Using VASP with r2SCAN, I determine which of 8 crystals of space group R32 that contain oxygen has a density of 7.25 g/cm³, to within 0.20 g/cm³, by calculating one candidate after another.

I use the known mean atomic mass of each candidate, given in this table:

| candidate | mean atomic mass (u) |
|---|---|
| SrAl2PbO6 | 44.5 |
| GaInO3 | 46.5 |
| CaTiAl2O6 | 23.8 |
| SrSc2B2O7 | 25.9 |
| HfFe2PbO6 | 59.3 |
| LaRu2BiO6 | 64.6 |
| SrNbAl2O6 | 33.0 |
| YScO3 | 36.4 |

I guide the choice by a trend seen in earlier results for crystals of space group R32 that contain oxygen: those with a higher mean atomic mass mostly have a higher density. I begin with CaTiAl2O6 and obtain a density of 4.10 g/cm³. With the result below the target, I go to a higher mean atomic mass and calculate GaInO3 (46.5 u). It gives 6.88 g/cm³. The value is below the target. I move to HfFe2PbO6, whose mean atomic mass is higher (59.3 u), and obtain 8.45 g/cm³. I stopped the search after three runs. The results and the search rule point to a mean atomic mass between 46.5 u and 59.3 u for a crystal with a value near 7.25 g/cm³, yet no candidate I have not yet computed lies in this interval. Of the crystals computed, GaInO3 came closest, with 6.88 g/cm³.